Uniaxial stress of Al3InC3 (P-6m2) and the strain along [0001] under uniaxial stress required for a given value

Which strain along [0001] under uniaxial stress gives Al3InC3 (P-6m2) a uniaxial stress of -2.577 GPa, to a tolerance of 0.300 GPa? Runs with PET-MAD-S 1.6 in UPET settle the question. Calculations are available at the following settings only: -1, -0.5, +0.5 and +1 %.

A first run at +0.5 % gives 1.304 GPa.

The search has so far produced a value that is too high. Because more stretching needs more tensile stress, it proceeds to -1 %, where the result is -2.597 GPa. This falls within the tolerance of the target, so the search ends.